Task: find the strain along [001] under uniaxial stress that gives Sc3In2N5 (C2/m) a volume per atom of 11.76 Å³, within 0.01 Å³. The answer comes from PBEsol calculations done in VASP 6.6.1. Only -0.5, 0, +0.5 and +1 % are possible as settings for the runs.

The first run, at -0.5 %, gives 11.73 Å³. So far the result is too low. It is known that stretching a crystal usually gives it more volume. This points to +0.5 % as the next setting, which gives 11.80 Å³.

A straight line through the last two points crosses the target at about -0.07 %. Of the available settings, 0 % is nearest. It gives 11.76 Å³. That lies within the tolerance around the target of 11.76 Å³. The search stops here.

For reference, the runs described so far are listed below in their original order.

```
strain (%),volume per atom (Å³)
-0.5,11.73
0.5,11.80
0,11.76
```